At which share of Ag replaced by Na does the onset of strong absorption of AlAg2BS4 (I-4) reach 6.06 eV, within 0.08 eV? This is answered by calculations with PBEsol (shifted to the DSH gap) in VASP. Only the settings 0, 25, 50, 75 and 100 % can be computed.

The search starts at 50 %. The result there is 4.81 eV. The value is too low. To learn which way it moves, a second run is made at 75 %, and the result is 5.15 eV. The last step went in the right direction but not far enough. The next run is at 100 %, further on, and gives 6.05 eV. This is within the tolerance, so the search ends.